Finding a chosen minimum direct gap among crystals that contain boron

Which of 11 crystals that contain boron has a minimum direct gap of 1.3 eV, within 0.2 eV? The minimum direct gap is calculated for one candidate at a time. The calculations use r2SCAN in GPAW. These calculations used fixed structures. They had been relaxed earlier with PBEsol.

The mean atomic mass is already available for all candidates. The table gives it.

| candidate | structure | mean atomic mass (u) |
|---|---|---|
| AlBP2 | P-4m2 | 25 |
| ScBO3 | R-3c | 21 |
| BPS4 | I-4 | 28 |
| BPO4 | I-4 | 18 |
| B2SbAs | P3m1 | 55 |
| VBO4 | I-4 | 21 |
| ScGaB2N4 | P-42m | 24 |
| NaBH4 | P4_2/nmc | 6 |
| AlB3P4 | P-4m2 | 23 |
| Al3BAs2P2 | Pmm2 | 38 |
| ScGaInBN4 | P2/m | 37 |

The choice is guided by earlier results. In crystals that contain boron, the mean atomic mass and the minimum direct gap mostly move in opposite directions. A higher mean atomic mass points to a smaller minimum direct gap.

The first calculation is for BPO4. It gives a minimum direct gap of 8.4 eV. The result is above the target. A crystal with a higher mean atomic mass is needed. B2SbAs has a mean atomic mass of 55 u, and it gives 1.3 eV. The value lies within the tolerance. The crystal we wanted has been found.